### CoNi3Si4 (R3): finding the share of Si replaced by Al that gives the wanted lattice parameter c

This search looks for the share of Si replaced by Al giving CoNi3Si4 (R3) a lattice parameter c of 7.70 Å, with a tolerance of 0.01 Å. Each run is an r2SCAN calculation in the unnamed code. The set-up allows 0, 6.25, 12.5 and 25 % only, so any answer has to come from one of these.

We begin at 12.5 %, which gives 7.77 Å. That is too high, and one run does not show which way to go, so a second run is made at 0 %. It gives 7.64 Å. By a linear estimate the target sits at about 5.8 %, so the next run is at the nearest available setting, 6.25 %. Result: 7.70 Å. That is near enough to 7.70 Å. Search finished after three runs.